Finding the biaxial strain in the (0001) plane that gives Zn3Cd2Se2S3 (R3m) the wanted in-plane stress

The task here is to find the biaxial strain in the (0001) plane at which Zn3Cd2Se2S3 (R3m) has an in-plane stress of 1.0 GPa, allowing 0.2 GPa either way. The calculations use LDA in VASP 6.6.1. The settings at which I am able to carry out runs are -1.6, -0.8, +0.8 and +1.6 %.

At +1.6 % the calculation gives 1.9 GPa.

My result is too high at this point. Since more stretching needs more tensile stress, the next setting should be +0.8 %. It gives 1.0 GPa.

That is close enough to the target of 1.0 GPa, and I stop after two runs.